The question is which pressure gives Cs2MnAuCl6 (P-3m1) a density of states near the Fermi level of 0.367 states/eV per atom, within 0.010 states/eV per atom. It was answered by calculations with RPBE in VASP 6.6.1. Be aware that the structures were not relaxed with the same method. The relaxation was done earlier with PBE. Calculations are available only at the following settings: 0, 2, 4, 6 and 8 GPa.

The search begins at 6 GPa, which gives 0.334 states/eV per atom. The value is below the target. With only one point the direction is not yet known, so we tried 4 GPa next and got 0.365 states/eV per atom. That meets the target within the tolerance, which ends the search after two runs.